### Which of the crystals of four elements has the maximum atomic spin moment we need

To find which of 8 crystals of four elements has a maximum atomic spin moment within 0.100 μB of 4.135 μB, I calculated the candidates in turn with optB88-vdW, using VASP 6.6.1. Before these calculations I had relaxed the crystal structures with r2SCAN. The table below lists the density of states near the Fermi level of each candidate, which I took from earlier calculations.

```
candidate   structure  DOS within 0.2 eV of the Fermi level (states/eV per atom)
SrMnNiAs2       I-4m2                                                      0.571
HfNb2CrC4         R3m                                                      0.402
TaRuPb2O6      P4/mmm                                                      0.288
SrMnAuAs2       I-4m2                                                      0.258
HfRuPb2O6      P4/mmm                                                      0.397
Mn2GaAgTe4      I-42m                                                      0.144
SrMnCuAs2       I-4m2                                                      0.377
SrMnAgAs2       I-4m2                                                      0.267
```

Earlier results for crystals of four elements show that those with a higher density of states near the Fermi level mostly have a smaller maximum atomic spin moment, so I used that to guide my choice. The first crystal I calculated was SrMnAgAs2, which gave 3.707 μB. That was too low. I tried SrMnAuAs2 next, with a density of states near the Fermi level of 0.258 states/eV per atom, which is lower, and found 3.714 μB. As the last result was too low, the search moved to a lower density of states near the Fermi level and took Mn2GaAgTe4 (0.144 states/eV per atom), giving 4.205 μB. So this one fits, and I did not need to look further.